At which pressure does LiBr (wurtzite) have a minimum direct gap of 5.410 eV, within 0.020 eV? We answer this question with optB88-vdW calculations in SIESTA. For this question, the available settings are 0, 1.5, 3 and 4.5 GPa, and we cannot compute any values in between.

We begin with a run at 0 GPa, which gives 5.022 eV. I start at one end of the range, and the result falls short. This leaves settings on one side only. With 3 GPa, the value becomes 5.352 eV.

Since the last step brings us closer without reaching the target, we go on to 4.5 GPa, which gives 5.424 eV. This meets the target of 5.410 eV within the tolerance, and the search finishes after three runs. If we interpolate between the runs, we find that exactly 5.410 eV lies at about 4.21 GPa.